Wanted is the biaxial strain in the (001) plane at which the minimum direct gap of Mg2ZnO3 (I4/mmm) comes to 3.22 eV, give or take 0.01 eV. The answer comes from calculations with WC in FLEUR MaX-R8.1. Before these calculations, all crystal structures had been relaxed with PBEsol. Runs are possible only at -0.75, 0, +0.75 and +1.5 %.

The search starts at 0 %. The result is 3.34 eV.

The value is too high. A single run gives no direction, so the next try is at +1.5 %. The result is 3.22 eV. This meets the target of 3.22 eV. The search took two runs.